Screening of crystals that contain palladium for a target maximum atomic spin moment

Sought: which of 13 crystals that contain palladium has a maximum atomic spin moment of 0.77 μB, within 0.10 μB. The maximum atomic spin moment is calculated with vdW-DF in SIESTA, one candidate at a time. The geometries used here come from an earlier relaxation with PBE. Known density of states near the Fermi level of the candidates, from previous calculations:

```
candidate,structure,DOS within 0.2 eV of the Fermi level (states/eV per atom)
Ni2PdPt,P4mm,1.41
FePd3,Fm-3m,0.66
Co4CuPd,P4/mmm,1.47
FePd3,Cu3Au type,0.84
Mn2CoPd,P-6m2,0.60
Ti4CuPd,P4/mmm,1.62
CrPd3,R-3m,1.22
FePd3,I4/mmm,0.68
FePd,R-3m,0.91
CoNi2Pd,P-6m2,1.27
NiPd,R-3m,1.64
FePd3,Pmmn,0.61
Fe2CoPd,P-6m2,1.25
```

Previous results for crystals that contain palladium indicate that a higher density of states near the Fermi level mostly comes with a smaller maximum atomic spin moment. Candidates were chosen with this in mind. First candidate: FePd3 (Pmmn). Result: 3.32 μB. The value lies above the target. A higher density of states near the Fermi level is therefore sought, and Co4CuPd, at 1.47 states/eV per atom, gives 1.85 μB. Above target, so the next candidate has a higher density of states near the Fermi level: NiPd at 1.64 states/eV per atom, giving 0.78 μB. With this, a crystal matching the target of 0.77 μB is identified. The search ends here.